The question is which pressure brings the maximum zone-centre phonon frequency without LO shift of AlIn6Sb4P3 (R3m) to 324.5 cm⁻¹, within 0.7 cm⁻¹. Calculations with PBEsol in the unnamed code answer it. The set of possible settings is limited to 0, 0.5, 1 and 1.5 GPa.

Run one is at 0 GPa. It gives 315.5 cm⁻¹. The first setting lay at the edge of the range. The resulting value was too low. The search could only continue in one direction. It continued with 0.5 GPa. The value there is 319.0 cm⁻¹. A straight line through the last two runs reaches the target near 1.29 GPa. The nearest available setting is 1.5 GPa. It gives 325.8 cm⁻¹. Results at 0.5 GPa and 1.5 GPa enclose the target. The search moves to 1 GPa, which gives 322.4 cm⁻¹. The search ends without a match. The target of 324.5 cm⁻¹ lies between the results for 1 GPa and 1.5 GPa. Both results fall outside the tolerance. 1.5 GPa comes closest, with 325.8 cm⁻¹. Linear interpolation puts the target at about 1.31 GPa.